**Finding the right share of Fe replaced by Al for a chosen lattice parameter a in FeCo (CsCl type)**

At which share of Fe replaced by Al does the lattice parameter a of FeCo (CsCl type) reach 3.991 Å, to within 0.002 Å? Calculations with PBEsol in VASP 6.6.1 can answer that. The search is confined to 0, 33.3, 66.7 and 100 %, as these are the only settings at which runs can be made.

The first run, at 33.3 %, gives 3.968 Å. Since the result falls short and one run cannot tell the direction, another run at 100 % is made. The result is 3.992 Å. That meets the target within the tolerance, so no further runs are needed.